Finding the biaxial strain in the (001) plane at which ZrVSiGe (Pmm2) reaches a target mean nearest-neighbour distance

In this protocol the biaxial strain in the (001) plane is varied until the mean nearest-neighbour distance of ZrVSiGe (Pmm2), calculated with PBEsol in GPAW, matches 2.676 Å within 0.004 Å. The setup permits computations at -2.4, -1.2, 0, +1.2 and +2.4 %, and no further settings are included in the series.

Starting at -2.4 %, we obtain 2.597 Å. As the current result is too low and stretching a crystal usually moves its atoms apart, the search continues on the side this indicates, with -1.2 %. That run gives 2.622 Å. A straight line through the last two runs reaches the target at about +1.4 %. The nearest available setting is +1.2 %, and there the calculation gives 2.669 Å. The last step went in the right direction but not far enough, so we continue further to +2.4 %, which gives 2.688 Å. The search ends without a setting that satisfies the tolerance. Settings +1.2 % and +2.4 % are neighbours and their results enclose the target of 2.676 Å, yet both miss it by more than allowed. Interpolating linearly between them places the target near +1.6 %, while the closest actual result, 2.669 Å, belongs to +1.2 %.

For reference, all runs are summarized below in the order in which they were made.

<table>
<tr><th>strain (%)</th><th>mean nearest-neighbour distance (Å)</th></tr>
<tr><td>-2.4</td><td>2.597</td></tr>
<tr><td>-1.2</td><td>2.622</td></tr>
<tr><td>1.2</td><td>2.669</td></tr>
<tr><td>2.4</td><td>2.688</td></tr>
</table>